The aim was a density of 6.32 g/cm³ for Y3TaO7 (Cmcm), with a tolerance of 0.02 g/cm³, reached by varying the biaxial strain in the (001) plane. All runs were done in VASP 6.6.1 at the PBE level. Runs were available for -2, -1, 0, +1 and +2 %, and only for these.

Starting at -2 %, the calculation returned 6.46 g/cm³. -1 % was run next and gave 6.38 g/cm³. It lay on the side indicated by physics, since stretching a crystal usually lowers its density and the value so far had been too high. Taking a straight line through the previous two runs, the target lay at about -0.3 %. 0 % was the nearest setting available and gave 6.29 g/cm³. The search ended without a setting within the tolerance. Settings -1 % and 0 %, which were neighbours, gave results on either side of 6.32 g/cm³. 0 % came closest with 6.29 g/cm³. Linear interpolation between them placed the target at about -0.3 %.